Tuning the volume per atom of TiWO4 (Cmmm) by means of the pressure

The aim here is to find the pressure at which TiWO4 (Cmmm) has a volume per atom of 10.510 Å³, within 0.020 Å³, using PBEsol calculations in VASP. Calculations can be carried out only at 0, 2.5, 5 and 7.5 GPa, so any answer is restricted to these settings.

Starting at 0 GPa gives a value of 10.765 Å³. Because pressure lowers the volume per atom and the current value is too high, the workflow selects 5 GPa as the next setting. It returns 10.565 Å³. Drawing a straight line through the two most recent points suggests about 6.4 GPa. The closest setting that can be used is 7.5 GPa, yielding 10.473 Å³. The workflow reports no suitable setting. The target, 10.510 Å³, falls between the results of the adjacent settings 5 GPa and 7.5 GPa, and neither is within the tolerance. 7.5 GPa is the closer, giving 10.473 Å³. A linear estimate puts the crossing at about 6.5 GPa.

Each run discussed in this section appears in the table below, listed in the order in which it was made.

```
pressure (GPa)	volume per atom (Å³)
0	10.765
5	10.565
7.5	10.473
```